Here there are 14 crystals of three elements, and the goal is the one whose density comes to 3.3 g/cm³, within 0.3 g/cm³. Each candidate is calculated separately with PBE, using GPAW.

Each candidate's mean atomic mass is already available, as listed here:

| candidate | mean atomic mass (u) |
|---|---|
| Tl2HCl (P4/mbm) | 111.3 |
| Ti2CuRu (P4mm) | 65.1 |
| ZrMoN2 (P4/mmm) | 53.8 |
| Ta3WN2 (Imm2) | 125.8 |
| ZrTi2O6 (C222) | 31.4 |
| SnSeS (R3m) | 76.6 |
| Si6GeSn (P-42m) | 45.0 |
| In2PN (R3m) | 68.7 |
| AlInS3 (P6_3/mmc) | 47.6 |
| AlB2N3 (Imm2) | 15.1 |
| AlIrMo6 (P-4m2) | 99.4 |
| GaCuSe2 (I-42d) | 72.8 |
| Ti3SiO8 (Immm) | 25.0 |
| VCo2Sn (Heusler) | 71.9 |

So, going by earlier results for crystals of three elements, a higher mean atomic mass mostly means a higher density, and that is how the candidate is chosen. The first calculation is for Ta3WN2, and the result is 16.0 g/cm³. The value lies above the target. A crystal with a lower mean atomic mass should help, so AlB2N3 (15.1 u) is next, giving 3.4 g/cm³. This is the one we wanted, and the search ends after two runs.